I sought the strain along [001] under uniaxial stress at which the volume per atom of Si3GeO8 (C2/m) reaches 8.204 Å³ within 0.005 Å³, using PBEsol calculations in VASP 6.6.1. Calculations can be carried out only at the following settings: -1, 0, +1 and +2 %.

The first run, at 0 %, gave 8.237 Å³. Given that stretching a crystal usually gives it more volume, and that the value so far was too high, the appropriate next setting was -1 %. At this setting I found 8.203 Å³. The result agrees with the target within the tolerance, and the search was complete after two runs.